### Searching among crystals of four elements for a chosen density

The search covers 15 crystals of four elements, with the goal of a density of 4.6 g/cm³ within 0.2 g/cm³. One candidate at a time is calculated with PBEsol, run in Quantum ESPRESSO 7.5. For all candidates, the mean atomic mass is known in advance, as shown below.

```
candidate  structure  mean atomic mass (u)
AlGaIn2N4        I-4                    48
Al2Mo4CO       P-3m1                    58
TiSi2GeO8       P3m1                    25
MnFeNiPd        P4mm                    69
Hf2TiSiO8       Cmm2                    47
LiZnPtSn       F-43m                    97
Be3CdSeS3       P3m1                    39
V2SiS2N2       P-6m2                    32
ZrHfSO         P-6m2                    79
CaSnSO2       P4/mmm                    45
ZnCdSnTe3       P3m1                   113
ZrTiMoC       P6_3mc                    62
Co3Ge2SeS        R3m                    62
Sr2TaAlO6      Fm-3m                    48
GaInAsN         P3m1                    68
```

Earlier results for crystals of four elements show that those with a higher mean atomic mass mostly have a higher density. This trend guides the choice of the next candidate.

Starting with Al2Mo4CO, we obtain 7.6 g/cm³. The value is above the target. The next candidate therefore has a lower mean atomic mass: TiSi2GeO8, at 25 u, gives 2.2 g/cm³. A straight line through the last two results puts the target at a mean atomic mass of about 40 u. Of the candidates left, Be3CdSeS3 (39 u) comes nearest, and it gave 3.8 g/cm³. To raise the value toward the target, we move to a higher mean atomic mass with AlGaIn2N4, whose mean atomic mass is 48 u. Its result is 6.1 g/cm³. A straight line through the last two results puts the target at a mean atomic mass of about 42 u. Of the crystals left, CaSnSO2 comes nearest (45 u), and it gives 4.5 g/cm³. The result falls within the tolerance, so this crystal is the one sought, found after five runs.